**Screening crystals that contain tantalum for a target formation energy**

Sought among 9 crystals that contain tantalum: a formation energy of -2.767 eV/atom, within 0.100 eV/atom. Candidates are calculated one at a time with PBEsol in VASP 6.6.1. Known mean nearest-neighbour distances of the candidates, taken from earlier calculations, are listed below.

```
candidate     structure  mean nearest-neighbour distance (Å)
HfTiTa2O8          Immm                               2.0174
YTaW2Mo2           Imm2                               2.8188
TaPd               R-3m                               2.8278
TaRuSb     half-Heusler                               2.6513
Ta2Nb3P5           C2/m                               2.4623
TaNbSi4            Amm2                               2.5120
TaCuS3             Pnma                               2.2652
NaTaO3             Cmcm                               2.0776
HfTa3O8            Cmmm                               2.1434
```

Previous results for crystals that contain tantalum mostly pair a larger mean nearest-neighbour distance with a higher formation energy, and candidates are chosen accordingly.

1. Starting with TaRuSb: formation energy -0.363 eV/atom.
2. Above the target, so a smaller mean nearest-neighbour distance is tried next. NaTaO3, at 2.0776 Å, gives -2.727 eV/atom.

Match found after two runs: this crystal meets -2.767 eV/atom within tolerance.